For Si7Ge4SnC4 (P3m1), we searched for the biaxial strain in the (0001) plane yielding a mean nearest-neighbour distance of 2.0751 Å within 0.0007 Å, with each run calculated at the PET-OMat-S level in UPET. Runs can be carried out only at -1.6, -0.8, 0, +0.8 and +1.6 %, with no intermediate settings.

The first run, at 0 %, gives 2.0783 Å. With the current value too high, the choice of the next setting follows from the fact that stretching a crystal usually moves its atoms apart. Accordingly, -1.6 % is calculated next and yields 2.0726 Å. From a straight line through the last two points, the target should lie at roughly -0.90 %. The run at -0.8 %, the nearest setting available, yields 2.0752 Å. Since this is within the tolerance, the search is complete after three runs.